Among 12 crystals of two elements, the aim is a shear modulus of 152 GPa within 7 GPa. Candidates are calculated one after another with r2SCAN in the unnamed code. Known values of mean nearest-neighbour distance, from earlier calculations, are collected in the table below for all candidates.

| candidate | mean nearest-neighbour distance (Å) |
|---|---|
| SnC7 (P-43m) | 1.7138 |
| OsS2 (Pa-3) | 2.2840 |
| Al2Ru (Pnma) | 2.5598 |
| Mg2C (antifluorite) | 2.3479 |
| ZrO2 (P4_2/mnm) | 2.1049 |
| PtSb (NiAs type) | 2.7705 |
| TlI (rock salt) | 3.5259 |
| YPt3 (Cu3Au type) | 2.8962 |
| Mg2Ge (antifluorite) | 2.7570 |
| YZn2 (cubic Laves) | 2.8678 |
| GeO2 (rutile) | 1.8772 |
| TiB (I4_1/amd) | 2.1006 |

In earlier results for crystals of two elements, those with a larger mean nearest-neighbour distance were mostly the ones with a lower shear modulus. This is used to pick the next candidate.

First comes YPt3, whose shear modulus comes out as 78 GPa.

Too low. Moving to a smaller mean nearest-neighbour distance, the next choice is OsS2 (2.2840 Å), which yields 152 GPa.

OsS2 meets the target with 152 GPa, after two runs.